To settle which biaxial strain in the (0001) plane yields a density of 5.15 g/cm³ for YB2 (P6/mmm), within 0.02 g/cm³, a series of PBE calculations was run in VASP. Runs are available at -2, -1, 0, +1 and +2 % and at no other settings.

To begin with, a run at 0 % gives 5.06 g/cm³.

It is known that stretching a crystal usually lowers its density. Since the value found so far is too low, the search shifts accordingly to -1 %, where the result is 5.14 g/cm³.

This result is close enough to the target of 5.15 g/cm³, and the search stops.